# Finding the biaxial strain in the (001) plane at which Ti2Nb5 (C2/m) reaches a given strain normal to the plane

The strain normal to the plane of Ti2Nb5 (C2/m) depends on the biaxial strain in the (001) plane. We seek the setting that gives 2.191 %, within 0.200 %, using calculations with PBE in Quantum ESPRESSO 7.5. Runs may be carried out at -2, -1, +1 and +2 %, and at no other settings.

Starting at +1 %, we obtain −1.142 %.

We know from physics that a crystal that is stretched in a plane usually gets thinner across it. With the present value too low, the appropriate next setting is −2 %, and the calculation there gives 2.318 %.

This lies within the tolerance of the target, and the search ends here after two runs.